Among 13 crystals that contain nitrogen, one with a density of 10.262 g/cm³, within 0.300 g/cm³, is wanted. Calculations with r2SCAN in the unnamed plane-wave code treat one candidate at a time.

The candidates and their known mean atomic masses appear in the table.

```
candidate,structure,mean atomic mass (u)
Ta3Nb3C2N4,Cm,75.1
TaMoN2,R-3m,76.2
Sc2AlInN4,R-3m,36.0
LuScGa6N8,C2/m,46.9
Hf2CN,Pnnm,95.7
HfNb3C2N2,P-6m2,63.7
Ga3PN2,Cmc2_1,44.7
NbW2CN2,P-6m2,83.4
YScAlN3,C2/c,33.8
Zn4Si3GeN8,P1,33.2
HfTi3CN3,Amm2,47.0
HfTi2TaN4,Pmm2,63.9
La2Si3N4O3,P-42_1m,38.8
```

For crystals that contain nitrogen, previous results link the two properties. A higher mean atomic mass usually comes with a higher density. This guides the choice.

Starting with HfTi3CN3, we obtain 7.633 g/cm³. The result falls short of the target. We therefore turn to HfNb3C2N2, whose mean atomic mass of 63.7 u is higher. Its value is 9.466 g/cm³. Through the two latest results we draw a straight line, which meets the target near a mean atomic mass of 71.0 u. We take Ta3Nb3C2N4, with 75.1 u, and obtain 11.579 g/cm³. A linear estimate gives a mean atomic mass of about 68.0 u for the target. Of the candidates left, HfTi2TaN4 lies closest, at 63.9 u. It gives 10.282 g/cm³. The result falls within the tolerance around the target. This crystal is therefore the one looked for, found after four runs.